Which of 10 crystals of space group I-4 had a band gap of 1.732 eV, within 0.100 eV? We calculated one candidate after another with WC in SIESTA.

From earlier calculations, the candidates had the following values of formation energy:

```
candidate   formation energy (eV/atom)
Zr2HfTiO8                       -3.534
InTlAg2S4                       -0.336
La8Sn5Pb                        -0.759
MgGa2Se4                        -0.790
MgHgSn2As4                      -0.153
Cd2GeSnAs4                      -0.060
ZrTi2SnO8                       -2.850
LiGePO4                         -1.945
La8SnPb5                        -0.652
Zr2SiGeO8                       -2.928
```

In earlier results for crystals of space group I-4, the band gap was mostly smaller when the formation energy was higher. The candidates were chosen with this in mind.

We started with ZrTi2SnO8, which gave 2.123 eV.

Too high: the next choice was LiGePO4, whose formation energy was higher at -1.945 eV/atom. The result was 3.021 eV.

The result for LiGePO4 moved away from the target, against the rule of thumb, so the formation energy was not all that counted. The search went on. To bring the value down, we picked MgGa2Se4, with a higher formation energy of -0.790 eV/atom, and obtained 1.786 eV.

This was the crystal being looked for, and the search ended there.